## Finding the right strain along [010] under uniaxial stress for a chosen density in TiNbSi2Ge2 (C2)

At which strain along [010] under uniaxial stress does the density of TiNbSi2Ge2 (C2) reach 6.34 g/cm³, give or take 0.01 g/cm³? Calculations with r2SCAN in GPAW can answer that. The choice is limited to the settings that can actually be calculated, namely -2.4, -1.6, -0.8 and 0 %.

To begin with, a run at 0 % gives 6.25 g/cm³. With the current value too low, we can use a simple physical fact. Stretching a crystal usually lowers its density. Following this, the search moves to -0.8 % and obtains 6.29 g/cm³. Drawing a straight line through the last two results puts the target near -1.80 %. We take -1.6 %, the closest setting on offer, and get 6.33 g/cm³. That is within the tolerance, so the search ends here after three runs.